**Screening crystals that contain cobalt for a given density**

The aim here is to find, among 14 crystals that contain cobalt, one with a density of 8.388 g/cm³ to within 0.200 g/cm³. Each candidate is calculated in turn using PBEsol in the unnamed plane-wave code.

We already know the mean atomic mass of each candidate, collected in the table below.

```
candidate             mean atomic mass (u)
CoNiSi2Ge2 (R-3m)                       53
Al3Co8Si5 (P1)                          43
Co3O4 (Fd-3m)                           34
MnFeCo6 (P4/mmm)                        58
Fe2CoNiB2 (Fmm2)                        42
Hf6Co3NiSi6 (Cm)                        92
Co10NiPt5 (Pm)                         101
Ti2Co (antifluorite)                    52
Nb6CoRh (P-4m2)                         90
Co4Pd3 (C2/m)                           79
V2CoRuGe2 (Pmn2_1)                      68
Ti5In2CoN2 (I4/mmm)                     56
Fe6CoPt (R-3m)                          74
CoNi3Si8 (Cmmm)                         38
```

For crystals that contain cobalt, a higher mean atomic mass has mostly gone along with a higher density in earlier results. That trend guides which candidate to try. The first candidate is CoNiSi2Ge2, with a density of 6.435 g/cm³. The value falls short, so we move to V2CoRuGe2, with a higher mean atomic mass of 68 u, and obtain 8.467 g/cm³. That makes it the crystal the search was after, and it ends after two runs.